Target: a band gap of 0.648 eV, within 0.070 eV. Candidates: 10 crystals of three elements. Method: B3PW91 in VASP, one calculation at a time. The atomic positions and cells were relaxed with r2SCAN+D3(BJ) before this step. The mean atomic mass of each candidate is already known:

| candidate | structure | mean atomic mass (u) |
|---|---|---|
| SnSeS | Pc | 76.6 |
| BiAsTe3 | C2/m | 133.3 |
| ZrHf4S10 | C2/m | 75.1 |
| Si2Te3S | P1 | 78.5 |
| WSeS | Cm | 98.3 |
| AlGeTe3 | P-31m | 96.5 |
| SiTeS | Ima2 | 62.6 |
| Si4TeS7 | P1 | 38.7 |
| SbAsTe3 | C2/m | 115.9 |
| AlSnTe3 | P-31m | 105.7 |

Among crystals of three elements, earlier results link the two properties. When the mean atomic mass is higher, the band gap is mostly smaller. The choice follows this. For SiTeS, the first candidate, the calculation gives 2.220 eV. Since the result is too high, the next candidate has a higher mean atomic mass. This is SbAsTe3, with 115.9 u. Its result: 0.625 eV. That is close enough to 0.648 eV. This crystal is the answer.